The task was to find a crystal with a minimum direct gap of 2.26 eV, within 0.30 eV, among 13 crystals that contain potassium. Calculations used GLLB-SC in GPAW, one crystal after another. The crystal structures had been relaxed with PBE before these calculations.

Each candidate came with a known mean atomic mass, shown below.

| candidate | structure | mean atomic mass (u) |
|---|---|---|
| KClO4 | F-43m | 23.1 |
| KH | rock salt | 20.1 |
| KBrO3 | R3m | 33.4 |
| K2CuBiBr6 | Fm-3m | 83.0 |
| KTaO3 | Cmcm | 53.6 |
| K4ZnP2 | R-3m | 40.5 |
| K6ZnTe4 | P6_3mc | 73.7 |
| KNbO3 | R3m | 36.0 |
| KYS2 | R-3m | 48.0 |
| KScHf2O6 | Amm2 | 53.7 |
| KBe2BO3F2 | R32 | 17.1 |
| K2AgBi | Cmcm | 98.8 |
| K2AlAgCl6 | Fm-3m | 42.6 |

Among crystals that contain potassium, a higher mean atomic mass had mostly gone with a smaller minimum direct gap in earlier results. We used this to choose. The search began with KScHf2O6, which gave 6.80 eV. Above the target. A crystal with a higher mean atomic mass was needed. We took K2AgBi (98.8 u), which gave 2.21 eV. The crystal matched the target. We stopped here.